### Thickness of a film with (11-20) faces at which HfSiC2 (P3m1) attains the wanted band gap

Sought is the thickness of a film with (11-20) faces at which HfSiC2 (P3m1) has a band gap of 1.24 eV, within 0.04 eV. Calculations with LDA in GPAW are used. The settings available for runs are limited to 5, 6.7, 8.3 and 10 Å.

The calculation at 10 Å yields 1.33 eV. A result above the target was obtained at the very first setting, which lay at one end of the range. Only one direction was therefore left open, and 8.3 Å was run next, giving 1.22 eV. With this, 1.24 eV is matched within the tolerance after two runs, and the search is closed.